**Which of the single layers reaches a given net spin moment per atom**

Among 8 single layers, we look for one with a net spin moment per atom of 0.16 μB within 0.02 μB, calculating the net spin moment per atom with LDA in FLEUR MaX-R8.1 for one candidate at a time. We use crystal structures that were relaxed beforehand with PBEsol.

The following table shows the density of states near the Fermi level of each candidate, taken from earlier calculations.

| candidate | DOS within 0.2 eV of the Fermi level (states/eV per atom) |
|---|---|
| NiO | 1.07 |
| MnS | 0.88 |
| VSn2S6 | 0.47 |
| VO2 | 0.71 |
| VWTe4 | 0.77 |
| YVS6 | 0.37 |
| AlFeCl2O2 | 0.74 |
| CrSe2 | 1.01 |

Earlier results for single layers show that those with a higher density of states near the Fermi level mostly have a larger net spin moment per atom. This guides the choice of candidates.

We calculate MnS first and obtain 0.48 μB. To bring the result down, we take a crystal with a lower density of states near the Fermi level, namely VSn2S6 at 0.47 states/eV per atom. Its result is 0.09 μB. To bring the result up, we take a crystal with a higher density of states near the Fermi level, namely VO2 at 0.71 states/eV per atom. Its result is 0.17 μB. The result matches the target within the tolerance, which identifies this crystal as the one sought.